**Screening crystals that contain silver for a chosen Grüneisen parameter**

This part of the report searches 15 crystals that contain silver for one with a Grüneisen parameter of 2.20, within 0.05, and the Grüneisen parameter of each candidate is calculated in turn with PET-OMAD-S in UPET 0.3.1. The formation energy of each candidate is already known from earlier calculations and is listed in the table below.

| candidate | formation energy (eV/atom) |
|---|---|
| MgScAg2 (Heusler) | -0.29 |
| Ag3Pd (Cu3Au type) | -0.04 |
| TiInAg2 (Heusler) | -0.04 |
| Li2AgGe (F-43m) | -0.34 |
| Y3AgIr2 (P-3m1) | -0.65 |
| ScAg2 (I4/mmm) | -0.33 |
| AgBiTe2 (R-3m) | -0.14 |
| MgAgSn (half-Heusler) | -0.20 |
| BaAgAs (P-6m2) | -0.75 |
| HfInAg2 (Heusler) | -0.09 |
| Ag3Pb (Cu3Au type) | 0.10 |
| AgPd3 (Cu3Au type) | 0.00 |
| Mg4TlAg3 (Im-3m) | -0.17 |
| NaAg2 (cubic Laves) | -0.05 |
| K2AgP (Cmcm) | -0.34 |

The choice of candidates was guided by earlier results for crystals that contain silver, which show that those with a higher formation energy mostly have a larger Grüneisen parameter as well.

I started with Y3AgIr2, and its Grüneisen parameter comes out as 1.80. Because the last result is too low, Li2AgGe was taken next, as its formation energy of -0.34 eV/atom is higher, and the calculation gives 1.63. Against the rule of thumb, Li2AgGe moved the result further from the target, which shows that the formation energy alone does not decide the outcome, and the search goes on. Since the result is too low, I chose a crystal with a higher formation energy next, namely Ag3Pd (-0.04 eV/atom), and it gives 2.60. According to a straight line through the last two results, a formation energy of about -0.16 eV/atom should meet the target. The closest of the remaining crystals is Mg4TlAg3, with -0.17 eV/atom, which gives 2.21. This is close enough to the target of 2.20, so this crystal is the one that was sought, found after four runs.